Finding the biaxial strain in the (001) plane that gives LuIO (P4/nmm) a chosen electronic permittivity

The question: at which biaxial strain in the (001) plane does the electronic permittivity of LuIO (P4/nmm) reach 5.055, within 0.005? Calculations with PBE+D3(BJ) in VASP 6.6.1 answer it. Only the settings -2, -1, 0, +1 and +2 % are open to us.

The starting point is +1 %. There the value is 5.070. Too high so far. We cannot yet tell which way to move. The second run, at -1 %, yields 5.119. A straight line through the last two runs reaches the target at about +1.6 %. The nearest available setting is +2 %. It gives 5.056. This meets the target within the tolerance. The search took three runs.

Below, each run appears once, in the order in which it was made.

| strain (%) | electronic relative permittivity |
|---|---|
| 1 | 5.070 |
| -1 | 5.119 |
| 2 | 5.056 |